**Finding the strain along the line at right angles to a shortest lattice vector under uniaxial stress at which BiSb5Te9 (single layer) has the required electron affinity**

The aim is to find the strain along the line at right angles to a shortest lattice vector under uniaxial stress at which the electron affinity of BiSb5Te9 (single layer) comes to 4.542 eV, within 0.010 eV, using PBE calculations in GPAW 26.7.0. Calculations can be carried out only at the following settings: -2, -1, 0, +1 and +2 %.

The first run, at +1 %, gives 4.468 eV. This is too low, and one run does not show which way to go, so a second run is made at +2 %. It gives 4.541 eV. Here the result falls within the tolerance, which concludes the search.